### Finding the biaxial strain in the (001) plane at which Na2PtH4 (I4/mmm) reaches a target density

At which biaxial strain in the (001) plane the density of Na2PtH4 (I4/mmm) comes to 4.420 g/cm³, within 0.010 g/cm³, is settled here by calculations with r2SCAN in VASP 6.6.1. Within this work, runs are possible at -1, 0, +1 and +2 % and at no other settings.

With +1 % as the first setting, the result is 4.489 g/cm³. It is known that stretching a crystal usually lowers its density. With the present value too high, the next run therefore uses +2 %, which yields 4.418 g/cm³. This is within the tolerance, so the search ends here. Interpolating between the runs gives about +1.97 % as the setting for exactly 4.420 g/cm³.